At which share of Ti replaced by Hf does the distance to the site's neighbours of Ti4AlRu5 (P4/mmm) come to 2.8935 Å, within 0.0040 Å? This is found out here by a series of calculations with HSE06, carried out in the unnamed plane-wave code. The choice of settings is limited, since a run can be set up only at 0, 5, 12.5 and 25 %.

At 5 %, the first run gives 2.8479 Å.

So far the value is too low. One run is not enough to show which way to go, so the calculation is repeated at 25 %, giving 2.8933 Å. The target is therefore met within the tolerance, and the search ends here after two runs.